The question is at which biaxial strain in the (001) plane the in-plane stress of Ga4As3P (Amm2) reaches 1.62 GPa, within 0.40 GPa. Calculations with r2SCAN+rVV10 in the unnamed plane-wave code answer it. The available settings are limited to -3, -1.5, +1.5 and +3 %.

The first setting tried is +3 %. The calculation gives 3.55 GPa. The last value was too high. It is known that more stretching needs more tensile stress. We therefore try -1.5 %. With this setting the result is -2.09 GPa. The last two runs define a straight line. That line meets the target at about +1.5 %. The next run is at the nearest available setting, +1.5 %, and gives 1.88 GPa. The result lies within the tolerance. The search took three runs in total.